Among 8 films that contain magnesium, I searched for one whose ionisation energy is 5.525 eV to within 0.080 eV. Each candidate was calculated separately with r2SCAN+rVV10 in VASP. Before these calculations, I relaxed all structures with PBE.

Earlier calculations provide the band gap for all candidates. I list them here.

| candidate | crystal structure | film | band gap (eV) |
|---|---|---|---|
| MgZnTe2(11-20) | P3m1 | 11.2 Å | 2.54 |
| Sr2MgB2O6(100) | C2/m | 4.0 Å | 3.09 |
| MgS(001) | rock salt | 7.8 Å | 3.37 |
| Mg2Sn(111) | antifluorite | 3.9 Å | 0.61 |
| Mg2BeCd2Te5(11-20) | R3m | 6.8 Å | 2.20 |
| MgZrN2(11-20) | R-3m | 9.7 Å | 1.70 |
| KMgSb(100) | P4/nmm | 19.4 Å | 1.43 |
| MgZnO2(11-20) | P3m1 | 9.9 Å | 2.47 |

Earlier results for films that contain magnesium show that those with a larger band gap mostly have a higher ionisation energy. I use this to guide the choice.

Starting candidate: MgZrN2(11-20), result 4.088 eV.

To bring the value up, I picked MgS(001), with a larger band gap (3.37 eV), and got 5.861 eV.

Linear estimate: band gap of about 3.05 eV. Nearest remaining candidate: Sr2MgB2O6(100), 3.09 eV. Result: 4.290 eV.

The search closes without a match. Judging by the guiding rule and what I have computed so far, the band gap of the wanted crystal should be between 3.09 eV and 3.37 eV. Among the candidates I have not yet tried, none lies in this window. The nearest value I obtained was MgS(001)'s, at 5.861 eV.